# The biaxial strain in the (0001) plane at which MgGeN2 (P3m1) reaches a given volume per atom

For MgGeN2 (P3m1), the question is which biaxial strain in the (0001) plane brings the volume per atom to 11.7 Å³, within 0.1 Å³. Runs with LDA in SIESTA 5.4.2 settle it. We are restricted to the settings -0.8, 0, +0.8 and +1.6 %, since these are the only ones for which calculations can be run.

Starting at +1.6 %, we find 12.2 Å³.

It helps here to recall that stretching a crystal usually gives it more volume. The value obtained so far is too high, so the next run uses +0.8 %, on the side this indicates, and yields 12.0 Å³.

The step was in the right direction but too short. A run further on, at 0 %, gives 11.9 Å³.

The last step went the right way but not far enough, so the next run is made further on, at −0.8 %. It gives 11.7 Å³.

That is within the tolerance, and the search stops here.